Searching among crystals of space group I4/m for a given density

Which of 11 crystals of space group I4/m reaches a density of 18.7 g/cm³, within 0.5 g/cm³? To answer this, the density is calculated with SevenNet-0 in SevenNet, one candidate after another. The mean atomic mass of each candidate is already known and is listed in the table below.

| candidate | mean atomic mass (u) |
|---|---|
| Na4RuO4 | 29 |
| TaPt4 | 192 |
| Sr2ZrHfO6 | 54 |
| Sr2TiNbO6 | 41 |
| Sr2NbRuO6 | 47 |
| Sr2ZrNbO6 | 46 |
| Sr2LiRuO6 | 38 |
| RuSnPb2O6 | 73 |
| Ba2CaWO6 | 59 |
| Sr2HfNbO6 | 54 |
| Mg2ZrHfO6 | 41 |

The choice of candidates is guided by earlier results for crystals of space group I4/m, in which the density is mostly higher where the mean atomic mass is higher.

1. The first crystal calculated is Sr2NbRuO6, which gives 5.9 g/cm³.
2. The result lies below the target, so the next candidate should have a higher mean atomic mass. This is TaPt4, whose mean atomic mass is 192 u, and it yields 20.0 g/cm³.
3. The result lies above the target, so the next candidate should have a lower mean atomic mass. This is RuSnPb2O6, whose mean atomic mass is 73 u, and it yields 9.1 g/cm³.

Across the three runs carried out, no crystal met the requirement. The guiding rule and the values already obtained indicate that the desired mean atomic mass should lie between 73 u and 192 u, and because none of the untried candidates falls inside these bounds, the search was brought to an end. The nearest value was found for TaPt4, namely 20.0 g/cm³.